## Candidate search for a specified density among crystals of space group P-6m2

Among 15 crystals of space group P-6m2, a crystal with a density of 2.90 g/cm³, within 0.40 g/cm³, was sought. Candidates were calculated one after another using PBEsol in the unnamed code. The table below gives the known mean atomic mass of each candidate.

| candidate | mean atomic mass (u) |
|---|---|
| Mg2TeSe | 64 |
| Na2LiCuSe2 | 46 |
| Cu2TeSe | 83 |
| Ni4SiGe | 56 |
| TaNbCN | 75 |
| Nb4VC2N3 | 49 |
| Ca6InAg | 58 |
| NbW2CN2 | 83 |
| HfTaAl3C4 | 54 |
| InNi4 | 70 |
| CuIr3 | 160 |
| Ta2VN3 | 76 |
| Mg7Cd | 35 |
| ScInN2 | 47 |
| In2CdGeO6 | 51 |

For crystals of space group P-6m2, earlier results indicated that density mostly rose with mean atomic mass, with a higher mean atomic mass giving a higher density. Candidates were chosen accordingly.

1. For the first candidate, HfTaAl3C4, the calculated density was 7.97 g/cm³.
2. To bring the value down toward the target, Mg7Cd was taken next for its lower mean atomic mass of 35 u. The result was 2.68 g/cm³.

With a result within the tolerance around the target of 2.90 g/cm³, this crystal was taken as the match after two runs.